Dependence of the volume per atom of CaZn2Sb2 (P-3m1) on pressure

The aim is to find the pressure at which CaZn2Sb2 (P-3m1) has a volume per atom of 23.2 Å³ within 0.1 Å³, using r2SCAN calculations in VASP. Runs are available only at 0, 1.5, 3 and 6 GPa.

Run 1 at 0 GPa: 25.6 Å³. The last result is too high. Given that pressure lowers the volume per atom, the search continues with 3 GPa. The result there is 24.2 Å³. A linear estimate from the last two runs puts the target near 5.1 GPa. The closest setting available is 6 GPa, and it yields 23.2 Å³. The result matches the target of 23.2 Å³ within the tolerance, so the search stops after three runs.